# Search over biaxial strain in the (0001) plane for a set strain normal to the plane of AlIn2B5N8 (P3m1)

AlIn2B5N8 (P3m1): which biaxial strain in the (0001) plane gives a strain normal to the plane of 0.730 %, to within 0.070 %? Calculations with PBE in Quantum ESPRESSO should answer this. Calculations are limited to the settings -2, -1, +1 and +2 %.

Began at +2 % and got -0.679 %. As the value is too low and a crystal that is stretched in a plane usually gets thinner across it, the search moves to +1 %. This gives -0.348 %. A straight line through the last two runs reaches the target at about -2.3 %. Nearest available setting is -2 %, which gives 0.762 %. That meets the target of 0.730 % within tolerance. No further runs needed.

For reference, the full list of runs, in the sequence they were done:

```
strain (%)  normal strain (%)
2                      -0.679
1                      -0.348
-2                      0.762
```